Let's find the biaxial strain in the (001) plane at which the band gap of MnSiO4 (Cmmm) hits 0.504 eV, within 0.005 eV. We use VASP with PBE for each run. The list of possible settings is short: -0.5, 0, +0.5 and +1 %. Nothing outside that list can be run.

We begin at 0 %, which gives 0.570 eV.

The value is above the target, and one point doesn't show us the direction. A second run at +1 % gives 0.506 eV. That is within the tolerance, and the search stops after two runs.